Target minimum optical phonon frequency for Zr (hcp): search over pressure

At which pressure does the minimum optical phonon frequency of Zr (hcp) come to 65 cm⁻¹, within 1 cm⁻¹? Calculations with PBEsol in the unnamed code are used to answer this. Runs can be performed at 0, 2, 4 and 6 GPa, and at no other setting.

Starting at 0 GPa, the calculation returns 68 cm⁻¹.
The first run used the extreme setting at one end of the available range, and its value was already too high. Only settings on one side of it could therefore bring the value down, and the next run used 2 GPa, which gave 65 cm⁻¹.
The result agrees with the target of 65 cm⁻¹ within the tolerance, so no further runs were made.